Choice of biaxial strain in the (0001) plane for a target band gap in GaIn3Se3S (P3m1)

Problem: at which biaxial strain in the (0001) plane does the band gap of GaIn3Se3S (P3m1) reach 0.780 eV, within 0.030 eV? Calculations with HSE06@PBE in GPAW answer this. Before these calculations, the structures were relaxed with PBE+D3(BJ). Admissible settings: -1.5, -0.75, 0, +0.75 and +1.5 %. No intermediate values can be computed.

Starting at 0 % gives 1.111 eV. Too high, direction unknown. Second run at +0.75 %: 0.953 eV. Fitting a straight line to the last two runs gives roughly +1.57 %. The closest setting is +1.5 %, where the value is 0.791 eV. This meets the target 0.780 eV within the tolerance. The search ends, having taken three runs.